Calculations with PBEsol in the unnamed plane-wave code were used to find the biaxial strain in the plane normal to [001] giving HgTe (zinc blende) a shortest interatomic distance of 2.803 Å, within 0.001 Å. The set of settings was fixed in advance at -3, -2.5, -2, -1.5, -1, -0.5, 0, +0.5, +2 and +3 %, so runs could be made at these values only.

The first run, at -2 %, gave 2.808 Å.

So far the value had been too high. It is known that stretching a crystal usually moves its atoms apart. On that basis -3 % was chosen next, and it gave 2.803 Å.

This was within the tolerance, and the search ended after two runs.